Aim: find among 16 crystals that contain silicon one whose minimum direct gap is 0.63 eV, within 0.10 eV. Candidates are run one by one with AM05 in VASP 6.6.1. Earlier calculations give the following values of formation energy for the candidates.

```
candidate	structure	formation energy (eV/atom)
SiGe7	Pmm2	0.009
Ti2Pt2SiGe	P-4m2	-0.927
MgSiAs2	I-42d	-0.279
CdSiAs2	I-42d	-0.108
HfSiC2	R3m	-0.002
ScAuSi	half-Heusler	-0.703
SiGe3	P-3m1	0.015
TiSiC2	P6_3mc	-0.075
HfNiSi	half-Heusler	-0.852
SiGe	P3m1	0.030
SiGe2	C2/m	0.015
SiC	wurtzite	-0.259
SiGe	Cm	0.016
SiC	zinc blende	-0.261
SiGe	Pmc2_1	0.020
TiSiC2	R3m	-0.047
```

As a guide: in earlier results for crystals that contain silicon, a higher formation energy usually came with a smaller minimum direct gap. The first candidate is HfNiSi, and its minimum direct gap comes out as 1.08 eV. Too high. Moving to a higher formation energy, we try ScAuSi (-0.703 eV/atom), which gives 1.62 eV. The result for ScAuSi moved away from the target, against the rule of thumb, so formation energy is not all that counts. The search goes on. As the result is above the target, the next candidate should have a higher formation energy. MgSiAs2, at -0.279 eV/atom, comes out at 1.14 eV. That is too high, so a crystal with a higher formation energy is next: TiSiC2 (P6_3mc), whose formation energy is -0.075 eV/atom. It gives 0.99 eV. Above target, hence a candidate with a higher formation energy: SiGe (Pmc2_1), with 0.020 eV/atom, giving 0.60 eV. This is the crystal we were looking for, so the search stops here.